### Setting the pressure to reach a chosen effective hole mass in H3C3S (P2_1/c)

The task is to set the pressure so that the effective hole mass of H3C3S (P2_1/c) is 0.60 mₑ, give or take 0.01 mₑ. We use r2SCAN+D3(BJ) calculations in the unnamed plane-wave code. The runs are limited to 0, 2, 4, 6 and 8 GPa.

The first run is at 4 GPa. It gives 0.62 mₑ. This is too high. One run does not show which way to go. So we make a second run at 0 GPa. It gives 0.86 mₑ. That step was in the wrong direction. The next run is at 8 GPa, on the opposite side. The result is 0.53 mₑ. From the last two runs, a straight line puts the target near 6.3 GPa. We use 6 GPa, which is nearest. This gives 0.57 mₑ. 4 GPa and 6 GPa are neighbouring settings. Their results enclose the target of 0.60 mₑ. Still, both miss the tolerance. The nearer result is for 4 GPa, at 0.62 mₑ. A straight line between them meets the target at about 4.8 GPa.